# Search over biaxial strain in the (001) plane for a target mean nearest-neighbour distance of ZrTaNb2N4 (Pmm2)

At which biaxial strain in the (001) plane does the mean nearest-neighbour distance of ZrTaNb2N4 (Pmm2) come to 2.2267 Å, to within 0.0010 Å? Calculations with SevenNet-l3i5 in SevenNet are used to find out. Runs are limited to -1.2, 0, +1.2 and +2.4 %.

Run 1 at 0 % gives 2.2163 Å. The current result is too low. Since stretching a crystal usually moves its atoms apart, the next run uses +2.4 %, on the side this indicates. It gives 2.2261 Å. This is within the tolerance, and the search ends.